Strain normal to the plane of BP (zinc blende) as a function of biaxial strain in the (001) plane

Which biaxial strain in the (001) plane gives BP (zinc blende) a strain normal to the plane of 1.42 %, within 0.10 %? This is found by calculation, with PBEsol in Quantum ESPRESSO. No setting other than -3, -1.5, +1.5 and +3 % can be run.

The search begins at +3 %, which gives -1.41 %. +1.5 % is tried next because the value so far is too low and a crystal that is stretched in a plane usually gets thinner across it. The result is -0.70 %. A straight line through the last two runs reaches the target at about -3.0 %. The nearest available setting, -3 %, gives 1.40 %. This is close enough, and the search ends.